Which of 11 point defects in crystals that contain gallium has a substitution energy of 0.787 eV, within 0.080 eV? I calculate the substitution energy candidate by candidate with SevenNet-0 in SevenNet 0.13.0. The table below lists the change in volume per atom of each candidate, taken from earlier calculations.

| candidate | crystal structure | defect | change in volume (%) |
|---|---|---|---|
| GaP | zinc blende | Bi-doped, cell of 32 atoms | 2.1 |
| Ga3AlN4 | P3m1 | C-doped, cell of 32 atoms | 0.6 |
| GaInHgTe4 | I-4 | Ge-doped, cell of 35 atoms | -1.1 |
| AlGaInN3 | P3m1 | Cd-doped, cell of 36 atoms | 0.2 |
| GaAl3N4 | Pmc2_1 | Sc-doped, cell of 32 atoms | 2.2 |
| SrAl2GaAs | P3m1 | Si-doped, cell of 30 atoms | -0.6 |
| Sc2AlGaIn2N6 | Pmm2 | Cd-doped, cell of 24 atoms | 0.5 |
| Li4GaAu2Pb | R3m | Sn-doped, cell of 32 atoms | -1.3 |
| Al4GaInAs6 | C222 | Sn-doped, cell of 24 atoms | 1.9 |
| Sr2AlGa3Au4 | C222 | Pd-doped, cell of 30 atoms | -0.5 |
| GaCuO2 | P6_3/mmc | Sn-doped, cell of 32 atoms | 3.1 |

In earlier results for point defects in crystals that contain gallium, the ones with a larger change in volume per atom have mostly shown a higher substitution energy. This guides which candidate I try next.

The first candidate is Cd-doped AlGaInN3, which gives 1.606 eV. The last value is too high. I continue with Ge-doped GaInHgTe4, whose change in volume per atom of -1.1 % is smaller, and get 0.733 eV. With this crystal the target is met, and I end the search after two runs.